Our task is to find the pressure that brings the density of CoNi2B3 (C2/m) to 7.307 g/cm³, within 0.008 g/cm³. Each trial is a calculation with PET-OMat-S, run in UPET. Only a fixed set of settings can be run: 0, 1.5, 3 and 6 GPa.

The search begins at 0 GPa, and this run gives 7.268 g/cm³.

Here the result is too low. Since pressure raises the density, we can tell where to look rather than guess. The next run uses 1.5 GPa, and it yields 7.308 g/cm³. The result lies within the tolerance, so no further runs are needed.